Biaxial strain in the (0001) plane needed for a target maximum zone-centre phonon frequency without LO shift of Al2AsP (P3m1)

Aim: find the biaxial strain in the (0001) plane at which the maximum zone-centre phonon frequency without LO shift of Al2AsP (P3m1) reaches 397.9 cm⁻¹, within 0.5 cm⁻¹. Calculations with PBE in GPAW 26.7.0 answer this. The available settings are 0, +1, +2 and +3 %. No other setting can be run.

The search starts at 0 %. The result is 404.8 cm⁻¹. The value from the first run is too high. That run used an extreme setting, so only one direction is left. We take +1 % next. The result is 401.0 cm⁻¹. Drawing a straight line through the last two results points to about +1.8 %. The next run is at +2 %, the nearest possible. It gives 397.7 cm⁻¹. This is close enough. The search stops.